# Screening crystals that contain gallium for a target minimum direct gap

To find which of 10 crystals that contain gallium had a minimum direct gap of 5.025 eV (tolerance 0.200 eV), I calculated the minimum direct gap candidate by candidate using VASP with B3LYP. The structures were not relaxed in these runs, as that had already been done with PBE.

The mean atomic mass of each candidate was already known and is listed below.

| candidate | mean atomic mass (u) |
|---|---|
| YGaO3 (R32) | 41.3 |
| Al2GaN3 (Cmc2_1) | 27.6 |
| AlGaSbP (R3m) | 62.4 |
| ScAl2GaN4 (P3m1) | 28.1 |
| GaInP2 (P-4m2) | 61.6 |
| GaIn5N6 (P3m1) | 60.7 |
| GaSb (wurtzite) | 95.7 |
| GaIn3As4 (P-43m) | 89.2 |
| GaIn3N4 (P-43m) | 58.8 |
| AlGaInAs3 (P3m1) | 72.7 |

I relied on a trend seen in earlier results for crystals that contain gallium: a higher mean atomic mass mostly came with a smaller minimum direct gap.

The search began with GaSb, for which I got 0.336 eV. The result fell short, so the next pick was YGaO3, which has a lower mean atomic mass (41.3 u). That gave 5.178 eV. Since that was close enough to 5.025 eV, this crystal was the one sought.